# Finding a crystal with a chosen band gap among crystals that contain gallium

In this example we had 10 crystals that contain gallium and wanted to find one with a band gap of 1.626 eV, within 0.070 eV. We calculated the band gap with PBEsol in Quantum ESPRESSO, one candidate at a time.

Earlier calculations had given us the volume per atom for each candidate. The table below lists them.

<table>
<tr><th>candidate</th><th>volume per atom (Å³)</th></tr>
<tr><td>GaInBN3 (Imm2)</td><td>10.41</td></tr>
<tr><td>AlGaIn2As3P (Pmm2)</td><td>24.64</td></tr>
<tr><td>Al2GaInSbAs3 (P2_1)</td><td>25.46</td></tr>
<tr><td>Y2Sc5GaN8 (C222)</td><td>11.84</td></tr>
<tr><td>GaIn3Sb4 (P-43m)</td><td>32.97</td></tr>
<tr><td>AlGa7As5P3 (Cm)</td><td>21.71</td></tr>
<tr><td>Ga2CoRu (P4/mmm)</td><td>12.43</td></tr>
<tr><td>YAl2GaN4 (Pmmm)</td><td>10.34</td></tr>
<tr><td>Ca2TaGaO6 (I4/m)</td><td>11.49</td></tr>
<tr><td>GaCuSe2 (P3m1)</td><td>21.67</td></tr>
</table>

We used a trend seen in earlier results for crystals that contain gallium: those with a larger volume per atom mostly had a smaller band gap. This guided which candidate we picked.

1. We started with AlGa7As5P3. Its band gap was 0.904 eV.
2. This was too low, so next we chose a crystal with a smaller volume per atom: GaCuSe2, whose volume per atom is 21.67 Å³. It gave 0.000 eV.
3. The result for GaCuSe2 moved away from the target, against the rule of thumb. So the volume per atom was not all that mattered. We continued the search. We were below the target. Following the rule of thumb, we tried Y2Sc5GaN8, whose volume per atom of 11.84 Å³ is smaller. The result was 0.247 eV.
4. The last value was too low, so we looked for a smaller volume per atom. With 10.34 Å³, YAl2GaN4 fit, and it gave 1.658 eV.

Since this matched the target of 1.626 eV closely enough, we had found the crystal we wanted.